This entry searches 16 crystals of two elements for a density of 2.7 g/cm³ within 0.3 g/cm³. Each candidate is calculated in turn with r2SCAN+D3(BJ) in the unnamed code.

For every candidate the mean atomic mass is available beforehand:

```
candidate    structure  mean atomic mass (u)
HfO2            P2_1/c                    70
SiN               Pnnm                    21
Bi8S9             R-3m                   115
V2S5              C2/c                    37
Ta2S5             C2/c                    75
GeF4              C2/c                    30
HgS             P3_221                   116
Se2C            rutile                    57
AgBr       zinc blende                    94
Te2C              Pa-3                    89
ZrSe2         P4_2/nmc                    83
MgS                R3m                    28
HfRh3       Cu3Au type                   122
SiC             P6_3mc                    20
SrO2            I4/mmm                    40
SrCl2             Pnnm                    53
```

Within crystals of two elements, earlier data link a higher mean atomic mass with a higher density in most cases. This guides the choice, and the rule is not applied beyond crystals of two elements.

AgBr comes first and gives 5.2 g/cm³.

The result exceeds the target. Next is Se2C, whose mean atomic mass is lower at 57 u, and it gives 3.1 g/cm³.

Linear estimate: a mean atomic mass of about 50 u. The nearest remaining candidate, SrCl2 (53 u), gives 2.8 g/cm³.

This crystal is the one that was looked for. No further candidates are checked.